A target volume per atom of 10.659 Å³, with a tolerance of 0.080 Å³, is set for Si3N4 (I-43d). The required share of Si replaced by Ge is located by calculations with PBEsol in the unnamed code. Only the settings 0, 16.7, 66.7, 83.3 and 100 % are available for runs.

A first run is made at 16.7 % and gives 9.875 Å³.

This is too low, and one run does not show which way to go, so a second run is made at 66.7 %. It gives 10.710 Å³. The result is close enough to 10.659 Å³, so the search is ended. In total, two runs were made.